In this example, the question is which of 11 crystals that contain calcium has an effective hole mass of 3.56 mₑ, within 0.20 mₑ. We calculate the effective hole mass for one candidate at a time, using PBE in Quantum ESPRESSO 7.5. The structures used here were relaxed beforehand with a different method, PBEsol.

Since the band gap of each candidate was calculated earlier, we can list it right away:

\begin{tabular}{lrr}
\hline
candidate & structure & band gap (eV) \\
\hline
SrCaO2 & Pnma & 3.2 \\
CaCd2As2 & P-3m1 & 0.4 \\
CaLiSb & P4/nmm & 0.8 \\
Ca4As2Se & P-6m2 & 1.2 \\
CaHfMoO6 & P312 & 2.7 \\
CaMg2As2 & P-3m1 & 1.2 \\
CaZn2As2 & P-3m1 & 0.5 \\
CaMnO3 & R-3 & 1.7 \\
Ca2ZnN2 & I4/mmm & 0.7 \\
CaPbTe2 & R-3m & 1.5 \\
CaPbF4 & R-3m & 4.6 \\
\hline
\end{tabular}

Earlier results for crystals that contain calcium show that those with a larger band gap mostly have a larger effective hole mass. We can use this to guide the choice. The first candidate is CaHfMoO6, and its effective hole mass comes out as 4.45 mₑ. Because the result is too high, we choose CaMnO3, whose band gap of 1.7 eV is smaller. Its result is 3.62 mₑ. This is the crystal we were looking for, so the search is finished.